### Log: in-plane stress of In6PN5 (P3m1) as a function of biaxial strain in the (0001) plane

Using r2SCAN in VASP 6.6.1, I vary the biaxial strain in the (0001) plane until the in-plane stress of In6PN5 (P3m1) is 3.383 GPa to within 0.400 GPa. For this, I am restricted to runs at -1.6, -0.8, +0.8 and +1.6 %.

Run 1 at -0.8 %: -1.810 GPa. Result is too low. From physics, more stretching needs more tensile stress. Next I ran +1.6 %, and it gave 3.313 GPa. Close enough to 3.383 GPa. Search done.